Which of 11 crystals of two elements has a minimum direct gap of 5.7 eV, to within 0.2 eV? We calculate the minimum direct gap with RPBE in Quantum ESPRESSO, one candidate at a time. Before these calculations, the structures were relaxed with a different method, PBE. The table below lists the mean atomic mass of each candidate, which is already known.

```
candidate  structure  mean atomic mass (u)
SiO2              Cc                 20.03
Si2Sn          I-4m2                 58.29
CO2           P6_222                 14.67
SiO2        I4_1/amd                 20.03
SiO2          P3_121                 20.03
GeO2           I-4m2                 34.88
ZrO2        fluorite                 41.07
WSe3         P-42_1m                105.19
SiGe        wurtzite                 50.36
ZrO2          Pca2_1                 41.07
RbAu       CsCl type                141.22
```

To choose the next candidate, we use a trend seen in earlier results for crystals of two elements: where the mean atomic mass is higher, the minimum direct gap is mostly smaller.

We begin with CO2, for which the calculation gives 6.3 eV. The value lies above the target. Moving to a higher mean atomic mass, we calculate SiO2 (Cc), whose mean atomic mass is 20.03 u, and get 5.7 eV. The result for SiO2 (Cc), 5.7 eV, meets the target. Two runs were needed in all.